The volume per atom of CoSi2 (fluorite) is to be brought to 13.033 Å³, within 0.008 Å³, by adjusting the strain along [111] under uniaxial stress. Each run is a PBE calculation in SIESTA. The available runs are limited to the settings -1, 0, +1 and +2 %.

The first calculation, at 0 %, yields 12.982 Å³. It is known that stretching a crystal usually gives it more volume. With the current value too low, the appropriate next setting is therefore +1 %, giving 13.033 Å³. This falls within the tolerance of the target, so the search ends.